Which of the 10 crystals of space group R3 has a band gap of 2.29 eV, to within 0.10 eV? The band gap is calculated for one candidate at a time with revTPSS in VASP. All structures were first relaxed with PBE and then used unchanged in the calculations. Each candidate's mean atomic mass has already been determined and is shown in the following table.

\begin{tabular}{lr}
\hline
candidate & mean atomic mass (u) \\
\hline
Zn2GeSnS6 & 51.4 \\
Li2NbSbO6 & 32.5 \\
ScIn3O6 & 48.5 \\
KNiP3O9 & 23.9 \\
AlFeBi2O6 & 59.7 \\
ScGaIn2O6 & 44.0 \\
Li2SnTeO6 & 35.6 \\
Mg2HfGeO6 & 39.6 \\
Li2ZrMoO6 & 29.7 \\
Mg2ZrGeO6 & 30.8 \\
\hline
\end{tabular}

In earlier results for crystals of space group R3, crystals whose mean atomic mass is higher mostly have a band gap that is smaller. This trend steers the search.

We begin with ScIn3O6, which gives 2.05 eV. The last result is short of the target, so the search moves to ScGaIn2O6, which has a lower mean atomic mass (44.0 u). It returns 2.26 eV. As this falls within the tolerance, the search ends with this crystal after two runs.